This section describes a search for the pressure that brings the band gap of MgO (rock salt) to 7.05 eV, within 0.01 eV. All runs use B3LYP in VASP. The geometries were taken from an earlier relaxation carried out with PBEsol. Calculations are available only at the following settings: 0, 1.5, 3 and 4.5 GPa.

At 0 GPa, the starting point, the calculation returns 6.94 eV. At the extreme setting used first, the computed value is too low. The remaining settings lie on a single side, and 1.5 GPa is taken next. It gives 7.04 eV. This result is within the tolerance, and the search ends after two runs.